The question was which of 13 point defects in crystals that contain mercury would give a change in volume per atom of 1.47 %, with a tolerance of 0.30 %. Candidates were calculated one after the other with PBE in GPAW.

Earlier calculations had given the distance to the site's neighbours for every candidate. The values were as follows.

```
candidate   crystal structure                                             defect  mean distance to neighbours (Å)
HgZnTe2                  P3m1                                            5.56% P                            2.414
HgCdTe2                  P3m1                                             25% Al                            2.704
Cd5HgTe3S3               P3m1                          P-doped, cell of 36 atoms                            2.509
Zn3HgS4                  P3m1  25% Br, +0.75% biaxial strain in the (0001) plane                            2.829
Zn2Hg2SeS3               P3m1                         In-doped, cell of 48 atoms                            2.637
Cd2HgS3                  Imm2                         Cl-doped, cell of 30 atoms                            2.905
MnHgTe2                 P-4m2                         Al-doped, cell of 32 atoms                            2.684
MgZn2HgSe4               Pmm2                         Cl-doped, cell of 32 atoms                            2.822
ZnHgTeS                   R3m                         Bi-doped, cell of 28 atoms                            2.727
Cd4HgTe5                  R3m                         Sb-doped, cell of 30 atoms                            3.054
LiHgP                     R3m      25% Se, +3% biaxial strain in the (111) plane                            2.827
Zn4Hg4SeS7               P3m1                                           14.3% Bi                            2.934
SrHg2Si2                 Imm2  7.14% Al, −1.2% biaxial strain in the (001) plane                            2.637
```

For point defects in crystals that contain mercury, earlier results had shown that the distance to the site's neighbours and the change in volume per atom mostly rose together, with a larger distance to the site's neighbours giving a larger change in volume per atom. We relied on this when choosing.

The search began with SrHg2Si2 with 7.14% Al. Its change in volume per atom was calculated as 0.66 %.

The value fell short of the target, so the search turned to a crystal with a larger distance to the site's neighbours, Al-doped MnHgTe2 at 2.684 Å. The result was -0.68 %.

Against expectation from the rule of thumb, the value for Al-doped MnHgTe2 moved away from the target, so other factors besides distance to the site's neighbours played a part. The search was continued. Since the value was too low, the next candidate had a larger distance to the site's neighbours. This was LiHgP with 25% Se, with a distance to the site's neighbours of 2.827 Å, and it gave 4.27 %.

Drawing a straight line through the last two results gave a distance to the site's neighbours of about 2.746 Å for the target. We chose Bi-doped ZnHgTeS, whose distance to the site's neighbours of 2.727 Å was nearest among those left, and obtained 0.72 %.

With the result too low, we chose Cl-doped MgZn2HgSe4, whose distance to the site's neighbours of 2.822 Å was larger. Its calculation gave 1.63 %.

This was the crystal we had been looking for, and the search ended there.